# Screening crystals that contain oxygen for a target elastic constant C44

The aim of this search is to find which of 12 crystals that contain oxygen has an elastic constant C44 of 69 GPa, within 3 GPa. The elastic constant C44 is calculated for one candidate at a time with SevenNet-l3i5 in SevenNet. Earlier calculations give the following values of the formation energy for the candidates.

| candidate | structure | formation energy (eV/atom) |
|---|---|---|
| Sn2CO | R-3m | 0.27 |
| MgCdSn2O6 | R3 | -1.75 |
| Al2O3 | R-3c | -3.02 |
| Al2AgAuO4 | P-6m2 | -1.93 |
| Ba2CeNbO6 | P4/mmm | -2.92 |
| ZrTiPb2O6 | P4/mmm | -2.32 |
| BaSrIrO4 | I4mm | -1.89 |
| YGaO3 | P6_3/mmc | -2.70 |
| La2YAlO6 | R-3 | -3.32 |
| Sr2NbAlO6 | Fm-3m | -2.95 |
| CeNO4 | I4_1/amd | -1.37 |
| HgSiO3 | R32 | -1.37 |

Earlier results for crystals that contain oxygen show that those with a higher formation energy mostly have a lower elastic constant C44, and this guides the choice of candidates. The first candidate is Sn2CO, whose elastic constant C44 comes out as 6 GPa. Because the result is too low, a candidate with a lower formation energy followed, namely CeNO4 with -1.37 eV/atom. The calculated value is 45 GPa. A linear estimate from the last two results suggests a formation energy of roughly -2.38 eV/atom. The closest remaining candidate is ZrTiPb2O6, with -2.32 eV/atom, whose calculation yielded 69 GPa. As this agrees with the target of 69 GPa, the crystal in question is the one sought, found after three runs.